The pressure is to be found at which Mn2AlB2 (Cmmm) has a lattice parameter b of 10.9526 Å, within 0.0060 Å. Calculations are done with PBEsol in VASP. Calculations are possible at 0, 2.5, 5 and 7.5 GPa and at no other setting.

A first run at 5 GPa gives 10.9100 Å.

The value so far is too low. Since pressure usually shortens the lattice parameters, 2.5 GPa was run next. It gave 10.9497 Å. The target of 10.9526 Å is met within the tolerance. The search is complete after two runs.